The question is which of 10 crystals that contain selenium has a minimum direct gap of 1.87 eV, within 0.08 eV. The minimum direct gap is calculated with SCAN in GPAW, one candidate at a time. Before these calculations, the structures were relaxed with r2SCAN.

The mean atomic mass of each candidate is already known and is listed below.

```
candidate	structure	mean atomic mass (u)
AlCuSeS	Cc	50.4
HfZnCu2Se4	I-42m	85.9
Ge6Te3Se2S	C2/m	84.0
Al2Ag2SeS3	C2	55.6
Cu2HgSiSe4	I-42m	84.0
CaMg2CdSe4	Cm	64.6
AlAuSeS	Cc	83.7
AlAgSeS	Cc	61.5
TiZnCu2Se4	I-42m	69.5
CuBSeS	P-4	46.3
```

The choice is guided by earlier results for crystals that contain selenium, in which the minimum direct gap is mostly smaller where the mean atomic mass is higher.

The search starts with TiZnCu2Se4, which gives 0.76 eV.

Since the result is too low, CuBSeS is taken next, with its lower mean atomic mass of 46.3 u. It gives 1.84 eV.

With this value inside the tolerance, the search is complete after two runs.